This search determines the share of O replaced by S that brings the density of Ba3Sr3Pb2O2 (P-4m2) to 5.30 g/cm³ (tolerance 0.06 g/cm³). Each run is a PBE calculation in VASP. Runs are available only at 0, 25, 50, 75 and 100 %.

The first run, at 75 %, gives 4.94 g/cm³. Too low, but one run gives no direction. A second run at 25 % yields 5.58 g/cm³.

A straight line through the last two runs reaches the target at about 47 %. The nearest available setting, 50 %, gives 5.27 g/cm³. The search is complete after three runs, since this value is within the tolerance.